Which biaxial strain in the (110) plane gives TiO2 (P4_2/mnm) a minimum direct gap of 1.95 eV, within 0.01 eV? Runs with WC in FLEUR settle this. The crystal structures had previously been relaxed with LDA. The available settings are -3, -1.5, 0, +1.5 and +3 %. Runs cannot be performed anywhere else.

The first run, at 0 %, gives 1.88 eV. Since the result falls short of the target and one run gives no direction, we next try −3 % and obtain 1.95 eV. This is within the tolerance of the target, so the search ends here.